### Picking a crystal from crystals that contain aluminium by its effective electron mass

Among 10 crystals that contain aluminium, the search looks for one whose effective electron mass comes to 0.22 mₑ, give or take 0.02 mₑ, calculating candidates one by one with r2SCAN+rVV10 in VASP. The crystal structures used here had previously been brought to equilibrium with PBEsol. Previous calculations supply the starting point here, namely the band gap of each candidate:

| candidate | band gap (eV) |
|---|---|
| AlInAg2Te4 (I-4) | 1.05 |
| AlIn2Sb2P (Imm2) | 0.47 |
| Al2AsP (R3m) | 1.60 |
| AlIn2AsP2 (P3m1) | 1.51 |
| ScAl2GaN4 (Cm) | 3.53 |
| Al2GaBAs4 (P-42m) | 0.75 |
| LaScAl2O6 (Imm2) | 4.23 |
| AlGa5Sb6 (P3m1) | 0.45 |
| Al2SiO5 (Pnnm) | 5.44 |
| YAl2InN4 (P-42m) | 1.76 |

In earlier calculations on crystals that contain aluminium, a larger band gap has mostly been accompanied by a larger effective electron mass, which gives the search a sensible direction.

The calculation begins with Al2SiO5 and returns 0.46 mₑ.

Being too high, the result points towards a smaller band gap, so LaScAl2O6 is tried next. Its band gap is 4.23 eV, and it yields 1.63 mₑ.

Contrary to the rule of thumb, LaScAl2O6 lands further from the target, a reminder that the band gap does not tell the whole story. The search continues from here. Being too high, the result points towards a smaller band gap, so AlGa5Sb6 is tried next. Its band gap is 0.45 eV, and it yields 0.07 mₑ.

Drawing a straight line through the two latest results suggests a band gap of roughly 0.81 eV. The nearest remaining candidate is Al2GaBAs4, at 0.75 eV, which yields 0.22 mₑ.

The result sits close enough to the target to settle the matter, and the search ends with this crystal after four runs.